Our goal is a crystal with a volume per atom of 10.355 Å³, within 0.100 Å³, chosen from 11 crystals that contain oxygen. The calculations use r2SCAN in the unnamed plane-wave code, and we run them for one candidate at a time. To guide the search, we can use the mean atomic mass, which is known for all candidates. Here it is:

| candidate | structure | mean atomic mass (u) |
|---|---|---|
| YScSi2O7 | C2/m | 27.46 |
| NaTi2BiO6 | P4mm | 42.37 |
| Hf2TiSnO8 | P2 | 54.30 |
| BaTi2PbO6 | Pmm2 | 53.63 |
| Mg2GeO4 | I-42d | 26.46 |
| K2TaNbO6 | I4mm | 44.80 |
| ZrHf3O8 | P-1 | 62.89 |
| NaLiO2 | P3m1 | 15.48 |
| LiCo2O4 | spinel | 26.97 |
| SrSb2O6 | P-31m | 47.46 |
| BaSrGe2O6 | P4/mmm | 46.62 |

Among crystals that contain oxygen, a higher mean atomic mass mostly goes together with a larger volume per atom, as earlier results show. This gives us a useful hint for choosing the next candidate.

To begin, we calculate BaTi2PbO6 and obtain a volume per atom of 12.977 Å³. Since the value exceeds the target, the next candidate should have a lower mean atomic mass. The calculation for YScSi2O7, whose mean atomic mass is 27.46 u, gives 12.170 Å³. The result is above the target. Moving to a lower mean atomic mass leads to NaLiO2, whose mean atomic mass is 15.48 u. The calculation gives 10.308 Å³. This lies close enough to 10.355 Å³, so the search ends with this crystal after three runs.